Required strain along [1-100] under uniaxial stress for a given density of CuAuSn2 (P-3m1)

I want to know at what strain along [1-100] under uniaxial stress the density of CuAuSn2 (P-3m1) comes to 10.109 g/cm³, within 0.006 g/cm³, and I determine this from PET-MAD-S 1.6 calculations run in UPET 0.3.1. For this check, calculations are possible at -4.5, -3, -1.5 and 0 % only, and I cannot add intermediate settings.

My first setting was 0 %, which gives 9.980 g/cm³. The value so far is too low. Since stretching a crystal usually lowers its density, I moved to -1.5 %, which gave 10.019 g/cm³. A straight line through the last two runs reaches the target at about -5.0 %. The nearest available setting is -4.5 %, which gives 10.109 g/cm³. This is close enough to the target of 10.109 g/cm³, and the search ends after three runs.